We search for the pressure that brings the volume per atom of AlAs (zinc blende) to 22.257 Å³ ± 0.030 Å³, using PET-OMAD-S in UPET. Only 0, 0.5, 1, 1.5 and 2 GPa can be used as settings for the runs.

At 0 GPa, the first calculation yields 22.900 Å³. The value so far is too high. Since pressure lowers the volume per atom, the next run uses 1 GPa, which gives 22.573 Å³.

A straight line through the last two results puts the target near 1.97 GPa. We run the nearest available setting, 2 GPa, and get 22.270 Å³. With the result this close to 22.257 Å³, within the tolerance, no further runs are needed. The search took three runs.

The table gives every run in the order of execution.

<table>
<tr><th>pressure (GPa)</th><th>volume per atom (Å³)</th></tr>
<tr><td>0</td><td>22.900</td></tr>
<tr><td>1</td><td>22.573</td></tr>
<tr><td>2</td><td>22.270</td></tr>
</table>